This search looked for the strain along [1-100] under uniaxial stress that brought the volume per atom of AlGa2AsP2 (P3m1) to 22.506 Å³, within 0.020 Å³, using GFN1-xTB calculations in tblite. The calculations could be set up only at the following settings: -2, -1, 0, +1 and +2 %.

At 0 %, the first result was 22.333 Å³. At this point the result was too low. It is known that stretching a crystal usually gives it more volume, so the search moved to +1 %. This gave 22.439 Å³. A linear estimate from the last two runs put the target at about +1.6 %, so the next run was at +2 %, the closest setting available. It gave 22.545 Å³. Since +1 % and +2 % are neighbouring settings and their results enclosed 22.506 Å³, no further runs were possible. Neither was within the tolerance. The closest value, 22.545 Å³, came from +2 %, and a straight line between the two results reached the target at about +1.6 %.